# Search for a target change in volume per atom among lead-doped crystals

Aim: find which of 10 lead-doped crystals reaches a change in volume per atom of 2.1 %, give or take 0.2 %. Method r2SCAN+rVV10, program unnamed, one crystal at a time. I collect the distance to the site's neighbours of each candidate from earlier calculations in the table below.

| candidate | crystal structure | defect | mean distance to neighbours (Å) |
|---|---|---|---|
| HgO | P3_221 | Pb-doped, cell of 24 atoms | 2.4440 |
| Ga2In5As5P2 | R3m | Pb-doped, cell of 56 atoms | 2.6851 |
| AlIn3P4 | P-42m | Pb-doped, −2.4% biaxial strain in the (001) plane, cell of 32 atoms | 2.6842 |
| ScVO4 | I4_1/a | Pb-doped, cell of 24 atoms | 2.0522 |
| GeBi2Te4 | R3m | Pb-doped, −1.5% biaxial strain in the (0001) plane, cell of 28 atoms | 3.2086 |
| Cd2Sn2Sb3P | C2 | Pb-doped, cell of 32 atoms | 2.8294 |
| Zn2AlCuTe4 | I-42m | Pb-doped, cell of 40 atoms | 2.9660 |
| SnSb4Te7 | P-3m1 | Pb-doped, cell of 36 atoms | 3.2090 |
| SrCaSb | I4/mmm | Pb-doped, cell of 30 atoms | 3.3897 |
| GaCuS2 | I-42d | Pb-doped, cell of 32 atoms | 2.7443 |

For lead-doped crystals, earlier results suggest that the change in volume per atom is mostly smaller where the distance to the site's neighbours is larger. I pick candidates on that basis.

First candidate: Pb-doped GaCuS2. Its change in volume per atom comes out as 5.9 %. Since the value is too high, I pick Pb-doped SnSb4Te7, whose distance to the site's neighbours is larger at 3.2090 Å. Result: 0.0 %. Linear estimate: a distance to the site's neighbours of about 3.0436 Å. Among the remaining crystals Pb-doped Zn2AlCuTe4 comes closest at 2.9660 Å. It gives 2.1 %. That is the one. I stop here.